At which biaxial strain in the (0001) plane does SiO2 (P3_221) reach an in-plane stress of -1.55 GPa, within 0.20 GPa? We answer this with non-SCC DFTB calculations in DFTB+. We can run at -2.4, -1.2, +1.2 and +2.4 % only.

Starting at -2.4 %, the calculation yields -2.03 GPa.

So far the result is too low. Given that more stretching needs more tensile stress, -1.2 % is the natural next step, and it gives -0.95 GPa. Since -1.55 GPa falls between the results for the neighbouring settings -2.4 % and -1.2 %, and neither is within the tolerance, the search stops here. The nearer result is that of -2.4 %, -2.03 GPa. A straight line between the two reaches the target at roughly -1.9 %.